### Search for a target maximum zone-centre phonon frequency without LO shift among crystals of space group P4/mmm

Calculations with PET-MAD-S 1.6 in UPET 0.3.1 determine the maximum zone-centre phonon frequency without LO shift of 11 crystals of space group P4/mmm, one at a time, until one comes to 984.4 cm⁻¹, within 30.0 cm⁻¹. The table lists the known mean atomic mass of every candidate.

| candidate | mean atomic mass (u) |
|---|---|
| In2BrCl | 86.2 |
| TlPt5Pb | 198.1 |
| ZnGa | 67.6 |
| TaMoC2 | 75.2 |
| MoTe3O12 | 41.9 |
| Cs2CuBiCl6 | 75.1 |
| NbRu2Mo | 97.7 |
| VMoC2 | 42.7 |
| NbMoC2 | 53.2 |
| CaMgH4 | 11.4 |
| Pt5PbSb | 186.3 |

Among crystals of space group P4/mmm, a higher mean atomic mass has mostly gone with a lower maximum zone-centre phonon frequency without LO shift in earlier results. The search uses this to pick the next candidate. First, Pt5PbSb is calculated: 162.0 cm⁻¹. The target lies above this value, so NbMoC2, at a lower mean atomic mass of 53.2 u, is calculated next: 472.6 cm⁻¹. Too low, so the search moves to a lower mean atomic mass. CaMgH4, with 11.4 u, gives 1211.1 cm⁻¹. By a straight line through the two latest results, the target lies near a mean atomic mass of 24.2 u. The nearest remaining candidate is MoTe3O12, with 41.9 u, which gives 977.4 cm⁻¹. This crystal meets the target of 984.4 cm⁻¹, so the search stops here.